The task is to find the biaxial strain in the (10-10) plane that gives Al3InP4 (R3m) a density of 2.968 g/cm³, to within 0.004 g/cm³. The runs use PBE in VASP. Calculations are available only at the following settings: -0.75, 0, +0.75 and +1.5 %.

At 0 %, the result is 2.995 g/cm³. So far the result is too high. It is known that stretching a crystal usually lowers its density. The search therefore continues with +1.5 % and obtains 2.936 g/cm³. The linear estimate from the last two runs is about +0.69 %. We take +0.75 %, the nearest setting available, and obtain 2.966 g/cm³. The result is close enough to the target of 2.968 g/cm³, and the search stops here.

Each run mentioned so far appears in the table below, listed in the order of calculation.

```
strain (%)  density (g/cm³)
0                     2.995
1.5                   2.936
0.75                  2.966
```